The target is an effective electron mass of 0.445 mₑ, with a tolerance of 0.020 mₑ. We compute candidates from 12 crystals that contain phosphorus one after the other, using r2SCAN in VASP. For each candidate, the band gap is known from earlier calculations. The table lists these values.

| candidate | structure | band gap (eV) |
|---|---|---|
| AlGaIn4As3P3 | Cm | 0.77 |
| GaBPN | P3m1 | 0.75 |
| Li3PO4 | Pnma | 6.79 |
| B3PN2 | I-4m2 | 1.64 |
| Ga3As2P | Cmc2_1 | 1.29 |
| Rb4HgP2 | R-3m | 1.06 |
| NaP3H2O9 | P-1 | 6.44 |
| In2CdSnAs2P2 | Fmm2 | 0.45 |
| Rb6SbPTe8 | Amm2 | 0.65 |
| Al7As3P4 | R3m | 1.56 |
| Al5SbAs2P2 | Imm2 | 1.22 |
| ZnCdSn2As2P2 | P1 | 0.53 |

Earlier results indicate that, among crystals that contain phosphorus, the effective electron mass is mostly larger when the band gap is larger. We let this guide the search.

The first candidate is GaBPN, and its effective electron mass comes out as 0.236 mₑ. To raise the result, we pick B3PN2, whose band gap is larger at 1.64 eV. The calculation gives 0.433 mₑ. This crystal matches the target of 0.445 mₑ, and the search stops after two runs.